Calculations with PBE in VASP are used to find the pressure at which the minimum direct gap of Mg3Zn4CdO8 (Pm) comes to 1.456 eV, within 0.009 eV. For this question the available settings are 0, 3, 6 and 12 GPa. No other values can be computed.

The first run, at 0 GPa, gives 1.408 eV. The first run used a setting at one end of the available range, and its result was too low. Only settings on one side of it remain, so the next run uses 6 GPa, which gives 1.502 eV. The last two results, joined by a straight line, reach the target at about 3.1 GPa. A run at 3 GPa, the nearest setting, gives 1.457 eV. This meets the target of 1.456 eV within the tolerance, and no further runs are needed.

All runs from the preceding steps appear in the table below, kept in the order in which they were made.

<table>
<tr><th>pressure (GPa)</th><th>minimum direct gap (eV)</th></tr>
<tr><td>0</td><td>1.408</td></tr>
<tr><td>6</td><td>1.502</td></tr>
<tr><td>3</td><td>1.457</td></tr>
</table>